### Finding a crystal with the right minimum direct gap among crystals that contain caesium

Among 8 crystals that contain caesium, we are looking for one with a minimum direct gap of 4.88 eV, within 0.10 eV. We compute the minimum direct gap for one crystal after another, using r2SCAN in GPAW. The crystal structures were relaxed beforehand with PBEsol, and these calculations start from those structures.

We don't have to calculate the mean atomic mass. It is already known for all candidates:

| candidate | mean atomic mass (u) |
|---|---|
| Cs2InAgF6 (Fm-3m) | 60 |
| Cs2SnBr6 (Fm-3m) | 96 |
| Cs2GaAgF6 (Fm-3m) | 56 |
| CsSnF3 (cubic perovskite) | 62 |
| Cs2NaAlCl6 (Fm-3m) | 53 |
| Cs2YAgBr6 (P4/mmm) | 94 |
| Cs2AlAgF6 (Fm-3m) | 51 |
| CsBrF6 (R-3) | 41 |

Earlier results give a useful rule for crystals that contain caesium: where the mean atomic mass is higher, the minimum direct gap is mostly smaller. We let this guide the choice.

Our first choice is Cs2YAgBr6, and we get 2.40 eV. With the value below the target, Cs2NaAlCl6 is tried next for its lower mean atomic mass of 53 u. The result is 4.94 eV. This is the one, so we stop the search here.